The task is to find the biaxial strain in the (001) plane that gives ZnSiN2 (Pna2_1) a density of 4.94 g/cm³. The result may differ from the target by 0.01 g/cm³. Each run uses r2SCAN in GPAW. Calculations are available only at -0.5, 0, +0.5 and +1 %.

A first calculation at 0 % yields 4.90 g/cm³.

The current value is too low. From physics, stretching a crystal usually lowers its density. The search therefore moves to -0.5 %. This run gives 4.94 g/cm³. This is within the tolerance of the target. The search stops here.